# Finding the pressure that gives Si4Ge5Pb2C (P3m1) the wanted density

Task: find the pressure at which the density of Si4Ge5Pb2C (P3m1) reaches 5.583 g/cm³, within 0.030 g/cm³. Each trial is an rVV10 calculation in the unnamed code. Keep in mind that calculations are possible at 0, 1.5, 3, 4.5 and 6 GPa only.

We start at 0 GPa and obtain 5.480 g/cm³. So far the result is too low, and it is known that pressure raises the density. The search therefore continues with 3 GPa and obtains 5.806 g/cm³.

Drawing a straight line through the last two results gives an estimate of about 0.9 GPa. We run at 1.5 GPa, the nearest available setting, and get 5.649 g/cm³. In the end, neither 0 GPa nor 1.5 GPa gives a result within the tolerance, although 5.583 g/cm³ lies between their results and the two settings are neighbours. The closer one is 1.5 GPa, at 5.649 g/cm³. A straight line through both results hits the target near 0.9 GPa.

The table below lists every run described above, in the order in which they were made.

```
pressure (GPa)  density (g/cm³)
0                         5.480
3                         5.806
1.5                       5.649
```